### Search among crystals of space group Cmc2_1 that contain oxygen for a set minimum optical phonon frequency

Goal: among 8 crystals of space group Cmc2_1 that contain oxygen, find one with a minimum optical phonon frequency of 200.19 cm⁻¹ (tolerance 4.00 cm⁻¹). Each candidate is calculated separately in the unnamed plane-wave code at the r2SCAN level.

Known volume per atom values for the candidates, from earlier calculations:

| candidate | volume per atom (Å³) |
|---|---|
| Li2PNO2 | 9.506 |
| ScTaO4 | 12.639 |
| YTaO4 | 13.109 |
| MgZrTiO5 | 12.403 |
| Ti2N2O | 16.357 |
| LaTaO4 | 13.685 |
| MgZn2O3 | 11.807 |
| Li2GeO3 | 10.556 |

Guide for the choice: in earlier results for crystals of space group Cmc2_1 that contain oxygen, a larger volume per atom mostly comes with a lower minimum optical phonon frequency.

Beginning with MgZrTiO5 gives 96.29 cm⁻¹. The result lies below the target. The next candidate therefore has a smaller volume per atom: Li2PNO2, at 9.506 Å³, which gives 202.66 cm⁻¹. This is the crystal that was looked for, so the search stops here.